### Tuning the mean nearest-neighbour distance of CdAs2 (I4_122) by pressure

At which pressure does the mean nearest-neighbour distance of CdAs2 (I4_122) equal 2.5206 Å, within 0.0030 Å? PET-OMAD-S calculations in UPET are used to answer this. Runs are available at 0, 1.5, 3 and 4.5 GPa and at no intermediate or further settings.

A first run at 0 GPa results in 2.5287 Å. The result so far is too high. Since pressure usually brings the atoms closer together, the next run used 1.5 GPa, which gave 2.5152 Å. The target of 2.5206 Å lies between the results for 0 GPa and 1.5 GPa, which are neighbouring settings, but neither result is within the tolerance. The closest is 1.5 GPa, with 2.5152 Å. A straight line between the two results reaches the target at about 0.9 GPa.